## Pressure required for a target mean nearest-neighbour distance in Ta3VS10 (Pmm2)

Calculations with MACE-MPA-0, carried out in MACE, were used to determine the pressure at which the mean nearest-neighbour distance of Ta3VS10 (Pmm2) equals 2.3032 Å within 0.0009 Å. Results exist for the settings 0, 1, 2, 3 and 4 GPa only. Intermediate settings were not computed.

The first run, at 0 GPa, gives 2.3157 Å. As pressure usually brings the atoms closer together, and the value obtained so far was too high, the search continued with 1 GPa. The result was 2.3106 Å. A straight line through the last two runs reaches the target at about 2.5 GPa. The nearest available setting is 2 GPa, which gives 2.3060 Å. From the last two points, a linear estimate puts the target at roughly 2.6 GPa. The nearest setting is 3 GPa, where the result is 2.3016 Å. The search ends without a match. Settings 2 GPa and 3 GPa are neighbours, and their results bracket 2.3032 Å, yet both fall outside the tolerance. Linear interpolation places the target at roughly 2.6 GPa. The nearest result is that of 3 GPa, namely 2.3016 Å.